### Screening crystals that contain germanium for a given minimum direct gap

We have 10 crystals that contain germanium and want one with a minimum direct gap of 1.136 eV, give or take 0.040 eV. The minimum direct gap is calculated with PBE, using SIESTA, for one crystal at a time. Keep in mind that the structures were not relaxed with the same method: the relaxation was done with rev-vdW-DF2. We do know one thing in advance: the mean atomic mass of each candidate, listed below.

```
candidate   structure  mean atomic mass (u)
Ge2IN          Pmn2_1                  71.5
GeBiSb3S7        P3m1                  72.6
Ge2PBr         Pmn2_1                  64.0
Ge2SeS         P2_1/m                  64.1
GeBiSb3Te7       P3m1                 128.3
MgGeO2           P4mm                  32.2
Ge2Bi2Te5         R3m                 133.5
GePb7O8            Cm                 103.2
Sc2Ge2S5        P-3m1                  43.9
ZnGe2SnO4        I4mm                  49.2
```

The search is guided by a trend seen in earlier results for crystals that contain germanium, where a higher mean atomic mass mostly goes with a smaller minimum direct gap. We start with Ge2Bi2Te5. Its minimum direct gap is 0.354 eV. Since we are below the target, we move to a lower mean atomic mass. The candidate is GeBiSb3S7 (72.6 u), and it gives 0.414 eV. We fell short, so next comes MgGeO2, whose mean atomic mass of 32.2 u is lower. Its result is 2.102 eV. From the last two results, a straight line suggests a mean atomic mass of roughly 55.3 u. Among the candidates still open, ZnGe2SnO4 is closest with 49.2 u. It gives 1.400 eV. Fitting a straight line through the last two points, we aim for a mean atomic mass of about 55.6 u. That leads us to Ge2PBr (64.0 u), which gives 1.162 eV. That is within the tolerance, so this crystal is the one we wanted.